Here we search 13 crystals that contain zinc for a band gap of 2.4 eV, allowing 0.1 eV either way. Every calculation is an HSEsol run in VASP 6.6.1, made for one candidate before moving on. Before these calculations were made, each structure was relaxed using PBEsol. We start from the following table, which gives the known mean atomic mass of each candidate.

\begin{tabular}{lr}
\hline
candidate & mean atomic mass (u) \\
\hline
ZnCu2GeSe4 (I-4) & 72.62 \\
ZnCdO2 (P3m1) & 52.45 \\
MgZn5Hg2Te4S4 (P1) & 86.94 \\
KZnBi (P4/nmm) & 104.49 \\
ZnAlInO4 (R3m) & 38.74 \\
ZnTe (wurtzite) & 96.49 \\
ZnS (wurtzite) & 48.72 \\
MgZnSeS (P3m1) & 50.18 \\
TiZnCu2S4 (I-42m) & 46.07 \\
ZnO (wurtzite) & 40.69 \\
Cu2ZnSnSe4 (I-42m) & 78.38 \\
ZnSe (zinc blende) & 72.18 \\
Nb2ZnCdS7 (C2) & 53.46 \\
\hline
\end{tabular}

Earlier results for crystals that contain zinc show that those with a higher mean atomic mass mostly have a smaller band gap. We use this to guide the choice.

1. We begin with MgZn5Hg2Te4S4, and its band gap is found to be 0.7 eV.
2. The target has not been reached, and so the next choice is Nb2ZnCdS7, with a lower mean atomic mass (53.46 u). This gives 1.3 eV.
3. Since the value is too low, we choose ZnAlInO4, with a lower mean atomic mass of 38.74 u, and obtain 3.5 eV.
4. A linear estimate from the last two results points to a mean atomic mass of roughly 46.10 u. Among those not yet tried, TiZnCu2S4 lies nearest with 46.07 u, and we obtain 1.7 eV.
5. From a linear estimate, a mean atomic mass of about 43.22 u should hit the target. Of the remaining crystals, ZnO is closest at 40.69 u, and its result is 2.4 eV.

With this result we have found the crystal sought, and the search ends.